Finding the biaxial strain in the (10-10) plane that gives ZnTe (wurtzite) a prescribed volume per atom

Calculations with PBEsol in GPAW are used to determine the biaxial strain in the (10-10) plane at which the volume per atom of ZnTe (wurtzite) equals 27.631 Å³, within 0.050 Å³. Calculations can be carried out at the following settings only: -2.4, -1.6, -0.8 and 0 %.

At 0 %, the calculation yields 27.741 Å³. The next setting is fixed by the observation that stretching a crystal usually gives it more volume. As the present value is too high, the run is made at −0.8 %. It gives 27.470 Å³. Between −0.8 % and 0 %, which are neighbours among the available settings, the result passes through 27.631 Å³. Neither value is within the tolerance, however. The setting 0 % comes closest, giving 27.741 Å³. If a straight line is drawn between the two results, the target is met at about −0.32 %.